Adjustment of pressure to obtain a given volume per atom in Si8GeC7 (P3m1)

The search described here concerns the pressure at which the volume per atom of Si8GeC7 (P3m1) attains 11.60 Å³, allowing a deviation of 0.04 Å³. It relies on calculations with rev-vdW-DF2, run in VASP. Only the settings 0, 1, 2 and 4 GPa are accessible to calculation.

The search begins at 0 GPa, where the result is 11.92 Å³.

The result so far is too high. The relation that pressure lowers the volume per atom determines the side on which the search continues, and the calculation at 1 GPa yields 11.82 Å³.

A straight line fitted to the last two values meets the target at approximately 3.2 GPa. The run at 4 GPa, the setting closest to this estimate, returns 11.52 Å³.

The target lies between the results at 1 GPa and 4 GPa. The next run is therefore made at 2 GPa, between these two settings, and gives 11.72 Å³.

Although the results for the adjacent settings 2 GPa and 4 GPa enclose the target of 11.60 Å³, both lie outside the tolerance. Of the two, 4 GPa gives the closer value, 11.52 Å³. On a linear interpolation the target would be reached at about 3.2 GPa.

The table that follows lists each run in the order in which it was made.

```
pressure (GPa)	volume per atom (Å³)
0	11.92
1	11.82
4	11.52
2	11.72
```